We have 10 crystals of three elements and want the one whose effective hole mass is 0.18 mₑ, within 0.04 mₑ. Each candidate gets its own PBEsol calculation in VASP 6.6.1, one after another.

From earlier calculations we already know the band gap of each candidate, which is listed here:

| candidate | band gap (eV) |
|---|---|
| NaBeBi (P6_3/mmc) | 0.74 |
| KLi3Br4 (Pm-3m) | 4.11 |
| TiZnO3 (Imma) | 1.87 |
| WGe2O5 (C2/m) | 2.61 |
| Mg4ZnO5 (C2/m) | 3.43 |
| Cd2SeS (P-4m2) | 0.68 |
| Mg3Hg2S5 (I-4m2) | 0.99 |
| Sc5BN6 (R32) | 1.54 |
| Mg3CdTe4 (Pm) | 1.79 |
| NaAg7O4 (R-3m) | 0.69 |

Among earlier results for crystals of three elements, those with a larger band gap mostly have a larger effective hole mass, so that is what guides the choice here. First up is TiZnO3, which gives 1.20 mₑ. The result is too high, so a crystal with a smaller band gap comes next: Cd2SeS, with a band gap of 0.68 eV. It gives 0.20 mₑ. With that result, close to 0.18 mₑ, this crystal is the one the search was looking for.